Which of 11 crystals that contain cobalt has a density of states near the Fermi level of 0.792 states/eV per atom, to within 0.030 states/eV per atom? To answer this, the density of states near the Fermi level is calculated for one candidate at a time, with PBE in VASP.

For each candidate, the mean nearest-neighbour distance is already known from previous calculations. These values are collected below.

```json
[
  {"candidate": "CoNiC2 (Amm2)", "mean nearest-neighbour distance (Å)": 1.7032},
  {"candidate": "MnCoNi3Pt3 (Pmm2)", "mean nearest-neighbour distance (Å)": 2.6076},
  {"candidate": "Co3NiTe4 (P2/m)", "mean nearest-neighbour distance (Å)": 2.6142},
  {"candidate": "LuCoNiO4 (R3m)", "mean nearest-neighbour distance (Å)": 1.9625},
  {"candidate": "Co3Cu2Ru (P3m1)", "mean nearest-neighbour distance (Å)": 2.5035},
  {"candidate": "Fe2CoPd (P4/mmm)", "mean nearest-neighbour distance (Å)": 2.5153},
  {"candidate": "TaCoN2 (P-6m2)", "mean nearest-neighbour distance (Å)": 2.1691},
  {"candidate": "Fe3Co (Cu3Au type)", "mean nearest-neighbour distance (Å)": 2.5434},
  {"candidate": "MnCoNi6 (C2/m)", "mean nearest-neighbour distance (Å)": 2.4847},
  {"candidate": "YTiCoNi (Pmc2_1)", "mean nearest-neighbour distance (Å)": 2.4941},
  {"candidate": "MnCoNi2B4 (Pm)", "mean nearest-neighbour distance (Å)": 1.9618}
]
```

The choice is guided by earlier results for crystals that contain cobalt, in which those with a larger mean nearest-neighbour distance mostly have a higher density of states near the Fermi level as well.

1. We start with MnCoNi6. Its density of states near the Fermi level is 1.309 states/eV per atom.
2. Since the value exceeds the target, the next candidate should have a smaller mean nearest-neighbour distance. This is MnCoNi2B4, at 1.9618 Å, which yields 0.425 states/eV per atom.
3. The last two results, taken on a straight line, point to a mean nearest-neighbour distance of about 2.1789 Å. We therefore take TaCoN2, whose mean nearest-neighbour distance of 2.1691 Å is nearest, and obtain 0.956 states/eV per atom.
4. That is too high, so the next candidate is a crystal with a smaller mean nearest-neighbour distance: LuCoNiO4, whose mean nearest-neighbour distance is 1.9625 Å. It gives 0.551 states/eV per atom.

The search ends here without a match. Judging by the results so far and the rule that guided the search, the crystal sought should have a mean nearest-neighbour distance between 1.9625 Å and 2.1691 Å, yet none of the candidates still untried falls in that range. The closest result was that of TaCoN2, at 0.956 states/eV per atom.